Search among films with (010) faces for a set ionisation energy

This memo tracks a search over 9 films with (010) faces. Target ionisation energy: 6.79 eV, within 0.09 eV. Runs use r2SCAN in the unnamed plane-wave code, one crystal at a time. Earlier calculations give the band gap of each candidate:

| candidate | crystal structure | film | band gap (eV) |
|---|---|---|---|
| Si2N2O(010) | Cmc2_1 | 11.0 Å | 3.703 |
| CdGeN2(010) | Pna2_1 | 10.3 Å | 1.332 |
| TlAgTe(010) | Pnma | 9.7 Å | 1.236 |
| Al6SbAs3P2(010) | Cm | 6.1 Å | 1.192 |
| Cd4PbS5(010) | C2/m | 3.9 Å | 2.209 |
| CdSb(010) | Pbca | 8.4 Å | 0.953 |
| Sr2FeO3(010) | Immm | 7.6 Å | 0.510 |
| TaGaO4(010) | P2/c | 11.2 Å | 3.712 |
| Sc2GeTe3Se(010) | Imm2 | 8.7 Å | 0.444 |

The choice follows a trend seen in earlier results. For films with (010) faces, those with a larger band gap mostly have a higher ionisation energy.

Start: TaGaO4(010), with an ionisation energy of 7.86 eV. Too high. Next is a crystal with a smaller band gap: Cd4PbS5(010), at 2.209 eV. It gives 5.78 eV. The result is below target. We move to a larger band gap and pick Si2N2O(010) (3.703 eV). Result: 6.79 eV. This is the crystal that was looked for. The search ends after three runs.